The aim here is to find the biaxial strain in the (001) plane at which SiGe2SnO8 (P-1) has a density of 5.92 g/cm³, within 0.01 g/cm³, using CHGNet 0.3.0 calculations in the chgnet package. Runs are possible at -1, 0, +1 and +2 % and at no other setting.

A first calculation at +2 % returns 5.71 g/cm³. At this point the result is too low. It is known that stretching a crystal usually lowers its density, so the search moves to +1 %, obtaining 5.78 g/cm³. The last two runs, joined by a straight line, point to about -1.0 %. Running at the nearest available setting, -1 %, gives 5.92 g/cm³. As this falls within the tolerance, the search is complete after three runs.

All runs from this workflow are summarised in the following table, in order of execution.

| strain (%) | density (g/cm³) |
|---|---|
| 2 | 5.71 |
| 1 | 5.78 |
| -1 | 5.92 |